Setting the maximum zone-centre phonon frequency without LO shift of Zn3SeS2 (I-4m2) by adjusting the biaxial strain in the (001) plane

Using PBEsol in Quantum ESPRESSO 7.5, we look for the biaxial strain in the (001) plane that brings the maximum zone-centre phonon frequency without LO shift of Zn3SeS2 (I-4m2) to 326.25 cm⁻¹, within 0.40 cm⁻¹. The set of possible runs is fixed: -1.5, -1, -0.5 and 0 %.

We start at 0 %, which gives 320.70 cm⁻¹. The first setting tried sits at the edge of the range, and the result was too low. Only settings on one side are left to try. -0.5 % comes next and yields 323.51 cm⁻¹.

A linear estimate from the last two runs gives about -0.99 %. The nearest setting we can use is -1 %, and it yields 326.31 cm⁻¹. That is within the tolerance, and the search is complete.